The aim is to find the strain along [100] under uniaxial stress at which the mean nearest-neighbour distance of ThFe2Si2 (I4/mmm) reaches 2.4316 Å, to within 0.0020 Å. This is answered with PET-OMat-S calculations in UPET 0.3.1. Calculations can be run only at the following settings: -3.6, -2.4, -1.2 and 0 %.

The search begins at 0 %, where the value is 2.4586 Å. It is known that stretching a crystal usually moves its atoms apart. With the present value too high, the search therefore moves to -1.2 %, which returns 2.4444 Å. On a linear estimate from the two most recent runs, the target lies near -2.3 %. A run at -2.4 %, the nearest available setting, gives 2.4321 Å. With this the target of 2.4316 Å is met to within tolerance, and no further runs are needed.

All runs discussed in this section are collected in the table below, in chronological order.

| strain (%) | mean nearest-neighbour distance (Å) |
|---|---|
| 0 | 2.4586 |
| -1.2 | 2.4444 |
| -2.4 | 2.4321 |